# What biaxial strain in the (0001) plane gives Si3Ge2Sn (P3m1) the minimum direct gap we are after

We set out to find which biaxial strain in the (0001) plane gives Si3Ge2Sn (P3m1) a minimum direct gap of 0.433 eV, within 0.010 eV, by calculating with r2SCAN in VASP 6.6.1. Only certain settings are open to the calculations here, namely -0.5, 0, +0.5 and +1 %.

Starting at 0 %, we obtain 0.465 eV.

This is above the target, but one run alone cannot say in which direction to move. A second run at +0.5 % gives 0.412 eV. The target of 0.433 eV falls in the gap between two neighbouring settings, 0 % and +0.5 %, and neither result is within the tolerance. The search therefore stops with +0.5 % as the closest, at 0.412 eV. Drawing a straight line between the two results suggests the target would be met at about +0.30 %.